Using PBEsol in Quantum ESPRESSO, we look for the pressure that brings the mean nearest-neighbour distance of ZrHf (WC type) to 3.1005 Å, within 0.0020 Å. Here the calculation accepts only a few settings, namely 0, 1.5, 3, 4.5 and 6 GPa.

We start with 0 GPa and obtain 3.1265 Å.

So far the result is too high. We know that pressure usually brings the atoms closer together. This points us to 3 GPa, and the run there gives 3.1010 Å.

We are now within the tolerance, so no further run is needed. The search takes two runs in total.